### The mean nearest-neighbour distance of crystals of space group Pm-3m and the choice of a candidate

Calculations with r2SCAN in the unnamed plane-wave code are made for one candidate after another, to find which of 9 crystals of space group Pm-3m has a mean nearest-neighbour distance of 2.7570 Å within 0.0300 Å.

Known values of the mean atomic mass for the candidates are as follows.

```json
[
  {"candidate": "ZrV3N4", "mean atomic mass (u)": 37.5},
  {"candidate": "YAl3N4", "mean atomic mass (u)": 28.2},
  {"candidate": "La3GaO", "mean atomic mass (u)": 100.5},
  {"candidate": "Pd4C", "mean atomic mass (u)": 87.5},
  {"candidate": "La4Se3S", "mean atomic mass (u)": 103.1},
  {"candidate": "CdPb3Se4", "mean atomic mass (u)": 131.2},
  {"candidate": "Sc3AlN", "mean atomic mass (u)": 35.2},
  {"candidate": "Ti3TaC4", "mean atomic mass (u)": 46.6},
  {"candidate": "Zr4CN3", "mean atomic mass (u)": 52.4}
]
```

Previous calculations on crystals of space group Pm-3m show a tendency for the mean nearest-neighbour distance to be larger when the mean atomic mass is higher, and this informs the selection.

For the first candidate, Ti3TaC4, the mean nearest-neighbour distance is found to be 2.1828 Å.

Since the result is too low, La4Se3S is chosen next for its higher mean atomic mass of 103.1 u. The result is 3.0278 Å.

A linear estimate places the target at a mean atomic mass of about 85.0 u. Among the remaining candidates, Pd4C is nearest with 87.5 u, and its result is 2.2194 Å.

A straight line through the last two results puts the target at a mean atomic mass of about 97.9 u. Of the candidates left, La3GaO comes nearest (100.5 u), and it gives 2.7118 Å.

The search ends here without a match. On the results so far and the rule guiding the search, the sought crystal should have a mean atomic mass between 100.5 u and 103.1 u, but none of the untried candidates falls in that range. The nearest result was that of La3GaO, at 2.7118 Å.